## Adjustment of share of Na replaced by Ag to meet a lattice parameter c specification for Na2CO3 (P6_3/mmc)

Target: a lattice parameter c of 7.06 Å for Na2CO3 (P6_3/mmc), within 0.06 Å. The setting varied is share of Na replaced by Ag, and the lattice parameter c is calculated with MACE-MPA-0+D3(BJ) using MACE. Only the following settings can be checked: 0, 25, 50, 75 and 100 %.

The first run, at 50 %, gives 6.57 Å.

A second point is needed to find the direction, as the value is too low. At 75 % it is 7.02 Å.

That is within tolerance of the target, so the search stops here.